We search 14 crystals of three elements for one with an effective hole mass of 3.168 mₑ to within 0.100 mₑ. Candidates are calculated one after another using r2SCAN+rVV10 in VASP. Prior to these calculations, the structures were relaxed with r2SCAN.

The minimum direct gap of each candidate is known from earlier calculations and is listed in the following table.

```
candidate          minimum direct gap (eV)
ZrHf2O6 (P-3m1)                        4.2
TlAsF6 (R-3)                           5.4
InAgS2 (I-42d)                         0.8
Hf3Ge3N8 (P-6)                         2.0
AlB4N5 (R3m)                           4.6
GeSn3O8 (Pmmm)                         1.5
Ge2SeS (P4/nmm)                        0.7
CsMgI3 (P6_3/mmc)                      3.8
Cd4Te3Se (P3m1)                        0.8
WSnO4 (P2_13)                          3.8
Sr4Sb2O (I4/mmm)                       1.4
Si2GeN4 (Imma)                         2.4
HfSn3O8 (I-42m)                        2.6
CdZnS2 (Ima2)                          1.8
```

Earlier results for crystals of three elements show a tendency for the effective hole mass to be larger when the minimum direct gap is larger. This is used to guide the selection.

1. Starting with Hf3Ge3N8, we obtain an effective hole mass of 1.331 mₑ.
2. With the result below the target, we continue with ZrHf2O6, whose minimum direct gap is larger at 4.2 eV. It gives 0.709 mₑ.
3. With ZrHf2O6, the value moves away from the target rather than toward it, showing that the minimum direct gap is not the only factor. The search goes on. Since the result is too low, the next candidate should have a larger minimum direct gap. We choose TlAsF6, with 5.4 eV, and obtain 3.155 mₑ.

With this result, the crystal sought has been found, after three runs in total.